We have 11 crystals of four elements and want one whose minimum direct gap is 3.0 eV, give or take 0.1 eV. The minimum direct gap is calculated with VASP at the r2SCAN level, one crystal at a time.

Before we begin, it helps to look at the volume per atom of each candidate, known from earlier calculations.

| candidate | structure | volume per atom (Å³) |
|---|---|---|
| Zn2HgTe2Se | P3m1 | 28.873 |
| BaLi2Ta2O7 | I4/mmm | 12.038 |
| K2AgSbF6 | Fm-3m | 18.598 |
| Lu2TaNbO8 | Immm | 12.852 |
| Tl2CdGeTe4 | I-42m | 32.921 |
| AlIn4SbAs4 | Cm | 28.576 |
| InAgSeS | I2_12_12_1 | 26.205 |
| Ba3SrTi2O8 | Amm2 | 14.927 |
| HfTiPb2O6 | Imm2 | 13.279 |
| KSn2BiO6 | P4/mmm | 13.323 |
| Mg4Hg2SeS5 | P3m1 | 24.277 |

In earlier results for crystals of four elements, the volume per atom and the minimum direct gap mostly move in opposite directions, with a larger volume per atom going with a smaller minimum direct gap. This tells us which candidate to pick.

Our first calculation is for InAgSeS, and it gives 0.6 eV. We are below the target, so we go to BaLi2Ta2O7, whose volume per atom is smaller at 12.038 Å³. This gives 3.0 eV. This lies within the tolerance, so we have found our crystal after two runs.